The task is to find which of 14 crystals that contain platinum has a transverse speed of sound of 2.240 km/s, within 0.020 km/s. The transverse speed of sound is calculated for one candidate at a time with EAM in LAMMPS.

Earlier calculations give the following values of mean nearest-neighbour distance for the candidates.

```
candidate   structure  mean nearest-neighbour distance (Å)
Ni2PdPt          P4mm                                2.528
CoNiPdPt           Pm                                2.602
Co2NiPt5       I4/mmm                                2.658
FeCo2Ni4Pt       P4mm                                2.492
PdPt3            Pmmm                                2.753
Co2CuPt          Pmmm                                2.529
FeCoPt2         I-4m2                                2.617
AgPt        NiAs type                                2.740
Fe3CoNiPt        Amm2                                2.505
FeNi3Pt4         P4mm                                2.541
Al4NiPt          I422                                2.605
NiCu6Pt         P-6m2                                2.518
Co3Ni7PdPt       Pmmm                                2.492
Fe2Ni3Pt3        P4mm                                2.485
```

Earlier results show that for crystals that contain platinum the transverse speed of sound is mostly lower when the mean nearest-neighbour distance is larger. The choice of candidates follows this trend.

1. For the first candidate, Co3Ni7PdPt, the transverse speed of sound comes out as 2.495 km/s.
2. Since the value exceeds the target, the search moves to a larger mean nearest-neighbour distance and takes FeNi3Pt4 (2.541 Å). Its result is 1.878 km/s.
3. Joining the two latest results by a straight line gives a mean nearest-neighbour distance of roughly 2.512 Å for the target. Among those left, NiCu6Pt, with 2.518 Å, lies nearest. Its result is 2.244 km/s.

With this result the target of 2.240 km/s is met within the tolerance, and the search among the crystals ends here.